For Ga2O3 (R-3c), the task is to locate the share of Ga replaced by Gd that gives a volume per atom of 10.90 Å³, with a tolerance of 0.10 Å³. The runs are done with r2SCANh in the unnamed plane-wave code. Runs exist for 0, 25, 50, 75 and 100 % and for no other settings, so the question has to be answered on this grid.

The search begins at 25 %, where the value is 10.62 Å³.
We are below the target, and with only one run the way forward is not clear. At 50 % the value is 11.10 Å³.
Since 25 % and 50 % are adjacent settings and the target of 10.90 Å³ lies between their results, the search cannot be refined any further. Neither result is within the tolerance. We report 50 % as the closer one, with 11.10 Å³. Drawing a straight line between the two results, the target would be reached at about 40 %.